# Selection from crystals of space group I4/mmm on the basis of effective hole mass

A crystal with an effective hole mass of 1.40 mₑ, within 0.03 mₑ, was searched for among 8 crystals of space group I4/mmm. To this end, the effective hole mass was computed with VASP 6.6.1, using PBEsol, for one candidate at a time. Below, the band gap known from earlier calculations is tabulated for each of the candidates.

| candidate | band gap (eV) |
|---|---|
| Li2Nb2PbO7 | 1.6 |
| Ba3La2S6 | 2.1 |
| Ba3Sc2S6 | 1.0 |
| Ba3Y2S6 | 1.5 |
| Ca2ZnCl2O2 | 1.9 |
| Li3PO4 | 2.5 |
| Rb3Ca2Cl7 | 4.9 |
| Y2InN3 | 0.7 |

Among crystals of space group I4/mmm, a larger band gap has been found in earlier results to go mostly with a larger effective hole mass, and the selection was guided accordingly.

The search was started with Ba3Sc2S6, giving 0.60 mₑ.

A crystal with a larger band gap was required, since the result was too low. For Li3PO4, with 2.5 eV, the calculation yielded 1.39 mₑ.

Since this result lies within the tolerance, the search was concluded with this crystal.